This section describes a search among 15 crystals that contain germanium for a formation energy of -0.9418 eV/atom, with a tolerance of 0.1000 eV/atom. Calculations are performed with LDA in Quantum ESPRESSO, one candidate at a time. Values of volume per atom from earlier calculations are given for each candidate in the following table.

| candidate | structure | volume per atom (Å³) |
|---|---|---|
| Pt2Ge3 | P-3m1 | 17.149 |
| Hf3Ge3N8 | C2 | 12.071 |
| SiGeSn2 | R3m | 27.054 |
| GePbC2 | P3m1 | 14.256 |
| Hf2SiGe3N8 | C2 | 10.956 |
| Zn2GeSe2S2 | Fmm2 | 21.295 |
| W3Si4Ge2 | Cm | 13.620 |
| HfTiGe2O8 | I-4 | 9.580 |
| FeGe | P6/mmm | 13.351 |
| MgGeO3 | R-3 | 9.505 |
| Ge3N4 | I-43d | 11.053 |
| Tl3Ge | P6_3/mmc | 24.982 |
| TiNiGe | Pnma | 13.104 |
| NiGe | Pnma | 12.715 |
| Si5GeN8 | I-4 | 9.636 |

Candidates are selected using a trend found in earlier results for crystals that contain germanium: those with a larger volume per atom mostly have a higher formation energy.

The calculation of W3Si4Ge2 is carried out first and gives -0.2804 eV/atom. This result is above the target, so a crystal with a smaller volume per atom is taken next: Si5GeN8, whose volume per atom is 9.636 Å³. It gives -1.2602 eV/atom. A linear estimate from the last two results places the target near a volume per atom of 10.931 Å³. The closest remaining candidate is Hf2SiGe3N8, at 10.956 Å³, which yields -0.9786 eV/atom. This is within the tolerance around the target of -0.9418 eV/atom, so this crystal is the one sought. The search is ended after three runs.